It is asked at which biaxial strain in the (110) plane the longitudinal speed of sound of Na2Se (antifluorite) reaches 4.019 km/s, within 0.010 km/s. The question is answered by calculations with PBEsol in Quantum ESPRESSO 7.5. The settings open to calculation are restricted to -2, -1, 0, +1 and +2 %.

A first calculation is made at -2 %, giving 4.228 km/s. The first run was made at the outermost setting available, and the value it gave lies above the target. Only settings on one side therefore remain, and the next run is made at 0 %, which gives 4.130 km/s. A straight line drawn through the last two points meets the target at about +2.3 %. The next run is carried out at the nearest available setting, +2 %, with the result 4.020 km/s. The deviation from the target of 4.019 km/s is within the tolerance, so the search stops here, after three runs in all.